You wanted to know which of the 11 crystals that contain silicon has a minimum direct gap of 3.7 eV, within 0.1 eV. Since the minimum direct gap has to be calculated for one candidate at a time, I ran them one after another with PBE+D3(BJ) in VASP 6.6.1. The geometries come from an earlier relaxation with r2SCAN, not from these calculations.

The mean atomic mass was known beforehand for all candidates, and I have listed it in the table below.

| candidate | structure | mean atomic mass (u) |
|---|---|---|
| Zn2SiO4 | Pbam | 32 |
| Zn4SiGe3N8 | P1 | 39 |
| NaLiSiH6 | F-43m | 7 |
| SiGeSnN4 | P2_1/m | 39 |
| ZnSiN2 | Pna2_1 | 30 |
| MgSiO3 | P2_1/c | 20 |
| SiO2 | I4/mmm | 20 |
| Li2SiO3 | Cmc2_1 | 15 |
| KSi2BO6 | P2_12_12_1 | 20 |
| SiO2 | P6_3/mmc | 20 |
| Na2La2Si3O10 | I4/mmm | 33 |

Since earlier results for crystals that contain silicon show that a higher mean atomic mass mostly comes with a smaller minimum direct gap, I let this guide the choice.

1. My first choice was Li2SiO3, and its minimum direct gap turned out to be 5.7 eV.
2. Since the result was above the target, I moved to ZnSiN2, with a higher mean atomic mass of 30 u, and got 3.7 eV.

This is therefore the crystal the search was meant to find, reached after two runs.